Among 10 crystals of space group Imm2, the search is for one with a mean nearest-neighbour distance of 2.184 Å within 0.020 Å, using PBEsol calculations in SIESTA, one candidate at a time.

The following table gives the mean atomic mass of each candidate, which is already known.

```
candidate	mean atomic mass (u)
ZrHfTi2NbN5	53
Zn2CdWO6	52
Hf2CoNi2Si4	72
TaNbSb2	129
TaNbP2	84
Ga2SbAs2P	74
TaNbAs2	106
Si4Ge3Sn3	69
TaNbN2	75
AlInBSb3	86
```

Earlier results for crystals of space group Imm2 show that those with a higher mean atomic mass mostly have a larger mean nearest-neighbour distance, and this guides the choice. A first calculation, for Si4Ge3Sn3, yields a mean nearest-neighbour distance of 2.497 Å. With the result too high, Zn2CdWO6 is chosen for its lower mean atomic mass of 52 u. It yields 1.938 Å. Drawing a straight line through the two latest results gives a mean atomic mass of about 59 u. Among the remaining crystals, ZrHfTi2NbN5 (53 u) is nearest, with a result of 2.171 Å. Its value matches the target of 2.184 Å within the tolerance, so the search ends here.